## Looking for the right effective electron mass among crystals of space group Cm

Here we have 12 crystals of space group Cm, and we want the one whose effective electron mass is 0.362 mₑ, within 0.030 mₑ. We'll compute effective electron mass candidate by candidate with PBEsol in VASP 6.6.1.

For each candidate, the band gap is already known from earlier calculations, as shown in the table.

```
candidate	band gap (eV)
LiCu2Ag2Cl5	0.850
Cd6TeSe5	0.309
Cs3Bi7Se12	0.550
CsAuBr2Cl	0.307
Ga4P3F3	1.920
ZrHf3O8	4.200
Li3AuH4O4	2.039
Sc3GaInN5	0.986
Ba2CuAgO3	1.587
ZnCd3Se3S	0.576
Mg5ZnO6	2.609
CsRbTeSe4	0.793
```

Looking at earlier results for crystals of space group Cm, we see that a larger band gap usually comes with a larger effective electron mass. That tells us where to look.

1. We start with Li3AuH4O4, and its effective electron mass comes out at 0.713 mₑ.
2. Too high. Next is Cd6TeSe5, whose band gap is smaller at 0.309 eV, and it gives 0.049 mₑ.
3. A straight line through the last two results puts the target at a band gap of about 1.124 eV. The closest remaining candidate is Sc3GaInN5, at 0.986 eV, and it gives 0.459 mₑ.
4. The linear estimate from the last two results says band gap should be about 0.826 eV. We take LiCu2Ag2Cl5, with 0.850 eV, the closest left, and get 0.365 mₑ.

This one meets the target of 0.362 mₑ within the tolerance, which makes it the crystal we were after.